## Looking through crystals of three elements for the right density

My goal was to find, among 13 crystals of three elements, one whose density comes to 12.96 g/cm³ within 0.30 g/cm³. I ran MACE-MPA-0 calculations in MACE for one candidate at a time.

Here are the candidates with their mean atomic mass, which I had beforehand:

| candidate | structure | mean atomic mass (u) |
|---|---|---|
| Si3SnO8 | P1 | 27.6 |
| Eu2Al3Ga | R-3m | 75.8 |
| Hf4CN | I-4m2 | 123.3 |
| TaNbC2 | Cm | 74.5 |
| TiMn2B6 | R-3m | 24.7 |
| Co2NiRu | R3m | 69.4 |
| Mg2Zn3O5 | R3m | 32.5 |
| LiFeO2 | P6_3mc | 23.7 |
| CaMgO2 | P3m1 | 24.1 |
| CoNiSn2 | P6/mmm | 88.8 |
| Co2Ni2Cu | Immm | 59.8 |
| SrMgH4 | P4/mmm | 19.3 |
| ReMoO5 | Cc | 51.7 |

Among crystals of three elements, a higher mean atomic mass has mostly gone with a higher density in earlier results. I let that steer which candidate to try.

1. For SrMgH4, my first calculation, I got 2.56 g/cm³.
2. As the last result was too low, the search moved to a higher mean atomic mass and took Hf4CN (123.3 u), giving 12.89 g/cm³.

So this is the crystal I was looking for, and I stopped after two runs.